Which of 11 crystals of space group P3m1 that contain selenium has a minimum direct gap of 0.8 eV, within 0.1 eV? I calculate the minimum direct gap with PBE in Quantum ESPRESSO, one candidate at a time. I took the structures from an earlier relaxation with PBEsol.

For every candidate, the mean atomic mass is known in advance and given below.

| candidate | mean atomic mass (u) |
|---|---|
| Zn2TeSe | 84.33 |
| ZnCd2Te2Se | 104.06 |
| Zn2CdHgSe4 | 94.96 |
| ZnCd2Se3 | 87.85 |
| Cd4Hg2SeS5 | 90.84 |
| Zn2Sn2SeS3 | 67.92 |
| ZnBeSe2 | 58.08 |
| Zn8SeS7 | 51.65 |
| CdPbTeSe | 131.55 |
| Cd2TeSe | 107.85 |
| MgZnCd4Te4Se2 | 100.64 |

For crystals of space group P3m1 that contain selenium, earlier results link a higher mean atomic mass to a lower value of minimum direct gap in most cases. I pick candidates with this in mind.

First I calculate Zn2CdHgSe4 and get 0.2 eV.

Since this falls short, the next candidate should have a lower mean atomic mass. I choose Zn2Sn2SeS3, at 67.92 u, and get 1.3 eV.

A straight line through the last two results puts the target at a mean atomic mass of about 80.21 u. Of the candidates left, Zn2TeSe comes nearest, with 84.33 u, and it gives 0.6 eV.

I did not find a suitable crystal. Based on the results and the guiding rule, the target of 0.8 eV calls for a mean atomic mass between 67.92 u and 84.33 u, and the candidates not yet computed all lie outside that range. Over three runs, the closest result was for Zn2TeSe, with 0.6 eV.